Which of 11 films that contain nitrogen has a work function of 3.02 eV, within 0.06 eV? I worked through them one at a time with PBE calculations in VASP 6.6.1.

Here is the mean nearest-neighbour distance for each candidate, taken from earlier calculations:

| candidate | crystal structure | film | mean nearest-neighbour distance (Å) |
|---|---|---|---|
| TiN(001) | rock salt | 10.6 Å | 2.08 |
| Hf3CN2(10-10) | P-3m1 | 11.2 Å | 2.17 |
| TiNbN2(001) | I4_1/amd | 8.7 Å | 2.13 |
| ZrTi2N3(010) | Immm | 6.6 Å | 2.11 |
| MoN(101) | I4/mmm | 11.0 Å | 1.99 |
| ZrHfNbN3(010) | Imm2 | 4.5 Å | 2.21 |
| YScN2(100) | P4/nmm | 5.0 Å | 2.18 |
| TaMoN(100) | P4/nmm | 4.6 Å | 2.06 |
| Zr2HfCN2(010) | Immm | 9.2 Å | 2.21 |
| WMo3N2(100) | Imm2 | 6.3 Å | 2.08 |
| TaNb3N4(11-20) | P-6m2 | 7.4 Å | 2.10 |

For films that contain nitrogen, earlier results show that those with a larger mean nearest-neighbour distance mostly have a smaller work function, so I used that to guide the choice.

I began with WMo3N2(100). Its work function comes out at 3.95 eV. This is too high, so a crystal with a larger mean nearest-neighbour distance is next: Hf3CN2(10-10), with 2.17 Å. It gives 3.76 eV. With the value too high, the next candidate is Zr2HfCN2(010), with a larger mean nearest-neighbour distance (2.21 Å). It yields 2.50 eV. A linear estimate from the last two results gives a mean nearest-neighbour distance of roughly 2.19 Å, so I went with YScN2(100) (2.18 Å), the closest left, and got 3.06 eV. This crystal is the one I was searching for.